# Selection of a crystal from crystals that contain oxygen for a set elastic constant C11

To identify which of 14 crystals that contain oxygen had an elastic constant C11 of 97.2 GPa within 10.0 GPa, the candidates were calculated individually with LDA in SIESTA.

Earlier calculations had already provided the formation energy for each candidate, as shown below.

\begin{tabular}{lrr}
\hline
candidate & structure & formation energy (eV/atom) \\
\hline
Ag2O & Pn-3m & -0.1423 \\
Ba2LiBrO6 & Fm-3m & -1.9312 \\
ZnSnO2 & I4mm & -1.5441 \\
ZnCdO2 & P3m1 & -1.4626 \\
YAgO2 & R-3m & -2.5850 \\
InHgO & P4/mmm & -0.3497 \\
SnO & P4/nmm & -1.5145 \\
SiGeSn2O8 & I-4m2 & -2.0638 \\
SnO2 & P4\_2/mnm & -1.9142 \\
ZnSnO3 & R32 & -1.9419 \\
NaLiTaNbO6 & R3 & -3.0142 \\
ZrO2 & fluorite & -4.0069 \\
Sr2VAlO6 & Fm-3m & -3.3829 \\
LiIn3O2 & R-3m & -0.9024 \\
\hline
\end{tabular}

The choice of candidates was guided by earlier results for crystals that contain oxygen, in which the elastic constant C11 was mostly lower where the formation energy was higher.

The search began with SiGeSn2O8, which gave an elastic constant C11 of 354.6 GPa.

The value lay above the target, so the search moved to a higher formation energy. For Ag2O, with −0.1423 eV/atom, the calculation gave 103.6 GPa.

This crystal satisfied the requirement of 97.2 GPa, and the search closed after two runs.